The aim is to identify the share of Sb replaced by Se for which GeSnSb2 (R3m) exhibits a lattice parameter a of 4.946 Å within 0.001 Å. The calculations employ PET-OMat-S as implemented in UPET 0.3.1. Calculations could be carried out only at 0, 6.25, 12.5 and 25 %.

An initial calculation at 12.5 % yields 4.949 Å. The result exceeds the target. As the direction of the dependence is not yet known, a further run at 0 % is performed, yielding 4.943 Å. A linear estimate from the last two runs gives about 6.2 %. The nearest setting that can be used is 6.25 %, yielding 4.946 Å. The value thus meets the target of 4.946 Å within the stated tolerance, and the search ends here after three runs.